The task is to set the strain along [0001] under uniaxial stress so that the band gap of ZrSi3GeSnN8 (R3m) is 1.280 eV, give or take 0.020 eV. We use r2SCAN calculations in VASP 6.6.1. The runs are limited to -1.2, 0, +1.2 and +2.4 %.

We start at +2.4 %. The result is 1.181 eV. The search started at one end of the range, and the result was too low. That leaves only the settings on one side. I chose +1.2 % for the next run. The result was 1.288 eV.

This is within the tolerance of the target, so the search ends. Between the runs, interpolation gives about +1.29 % for exactly 1.280 eV.